Choice of biaxial strain in the (001) plane for a target minimum direct gap of Ga3AlAs4 (P-4m2)

The minimum direct gap of Ga3AlAs4 (P-4m2) should reach 0.38 eV, within 0.02 eV. The biaxial strain in the (001) plane needed for this is found by PBE calculations in the unnamed plane-wave code. Results can be obtained for -1, 0, +1 and +2 %, but not for intermediate or other settings.

A first run at 0 % gives 0.53 eV. This lies above the target. To find the direction, a second run is made at -1 %, which gives 0.57 eV. The wrong direction was taken. On the other side, +1 % gives 0.39 eV. With the target of 0.38 eV met within tolerance, no further run is needed. The search took three runs.

All runs described above, in the order performed:

```
strain (%),minimum direct gap (eV)
0,0.53
-1,0.57
1,0.39
```